The question is at which pressure the lattice parameter c of Sn2SeS3 (Cm) reaches 6.336 Å, within 0.006 Å. I answer it with r2SCAN+rVV10 calculations in VASP. I can run the calculation at 0, 1.5, 3 and 6 GPa and at no other setting.

At 0 GPa the result is 6.401 Å.

Status: the value is too high. From physics, pressure usually shortens the lattice parameters. I therefore ran 3 GPa next, which returned 6.335 Å. That meets the target within tolerance. I ended the search after two runs.